Which share of Cs replaced by Rb gives CsH (rock salt) a volume per atom of 28.1 Å³, within 0.2 Å³? Runs with SevenNet-0+D3(BJ) in SevenNet 0.13.0 settle the question. Calculations are available only at the following settings: 0, 25, 50, 75 and 100 %.

A first run is made at 100 %. It gives 27.0 Å³.

A value that is too low at an extreme setting leaves one direction open. The search moves to 75 %, which gives 28.2 Å³. The result meets the target of 28.1 Å³ within the tolerance, so no further run is needed. The search took two runs.